## In search of the right biaxial strain in its plane: the band gap of Hf2TeSeS2 (single layer)

Using WC in Quantum ESPRESSO 7.5, I looked for the biaxial strain in its plane at which the band gap of Hf2TeSeS2 (single layer) equals 0.66 eV to within 0.01 eV. Before these calculations, I had relaxed the crystal structures with r2SCAN. The settings available to me were limited to 0, +0.5, +1 and +1.5 %.

The first calculation, at 0 %, comes out at 0.61 eV.

Because I had started at an extreme setting and fallen short, there was only one direction left to go. I moved to +1 % and obtained 0.72 eV.

By a straight line through the last two points, the target should lie around +0.45 %. At +0.5 %, the nearest setting, the result is 0.66 eV.

That is close enough to the target of 0.66 eV, so the search ends after three runs.